Problem: which of 8 crystals that contain gallium has a band gap of 0.9 eV, within 0.1 eV? I calculate the band gap with PBEsol+D3 in GPAW 26.7.0, one candidate at a time. The geometries come from a prior relaxation with LDA.

Known in advance is the mean atomic mass of each candidate, as follows.

| candidate | structure | mean atomic mass (u) |
|---|---|---|
| Al4GaSb5 | Imm2 | 78.6 |
| Al2GaP3 | P3m1 | 36.1 |
| Ga2InSb3 | I-4m2 | 103.3 |
| GaIn2Sb3 | I-4m2 | 110.8 |
| Al2GaN3 | P6_3mc | 27.6 |
| Al4GaP5 | Imm2 | 33.3 |
| GaIn2As3 | I-4m2 | 87.4 |
| Al4GaAs5 | Imm2 | 55.2 |

I choose using a trend from earlier results for crystals that contain gallium: where the mean atomic mass is higher, the band gap is mostly smaller. I start with GaIn2Sb3, whose band gap comes out as 0.0 eV. Since that falls short, I pick GaIn2As3, with the lower mean atomic mass of 87.4 u. Its result is 0.0 eV. Too low. I move to a lower mean atomic mass and choose Al4GaAs5 (55.2 u), which gives 1.3 eV. To bring the value down I need a higher mean atomic mass, so I calculate Al4GaSb5 (78.6 u) and find 1.0 eV. The result is within the tolerance, so this is the crystal I wanted.